Below, 16 crystals of space group I-42m are examined one at a time until one has a volume per atom within 0.80 Å³ of 31.31 Å³. Each volume per atom is calculated with PET-OMAD-S in UPET.

Before the search, we already know the mean atomic mass of each candidate, as listed below.

| candidate | mean atomic mass (u) |
|---|---|
| Ga4AsP3 | 55.8 |
| Ga3AlN4 | 36.5 |
| Li3SbTe4 | 81.6 |
| Ga3InP4 | 56.0 |
| GaIn3Te4 | 115.6 |
| LaLuAl2O6 | 46.4 |
| MgAg2SnSe4 | 84.3 |
| Al4BiSb2As | 79.4 |
| Li3BiTe4 | 92.5 |
| La2CrO6 | 47.3 |
| Al4Ga4Sb6PN | 72.6 |
| Li3PS4 | 22.5 |
| Li3AsTe4 | 75.8 |
| SiGe5Sn2 | 78.6 |
| VCu3O4 | 38.2 |
| Hf3TiO8 | 59.3 |

Earlier results for crystals of space group I-42m show that those with a higher mean atomic mass mostly have a larger volume per atom. This guides the choice of the next candidate.

We start with MgAg2SnSe4. Its volume per atom is 26.71 Å³.

Since the value falls short of the target, Li3BiTe4 was taken next because of its higher mean atomic mass of 92.5 u. The result is 31.59 Å³.

The search therefore ends with this crystal.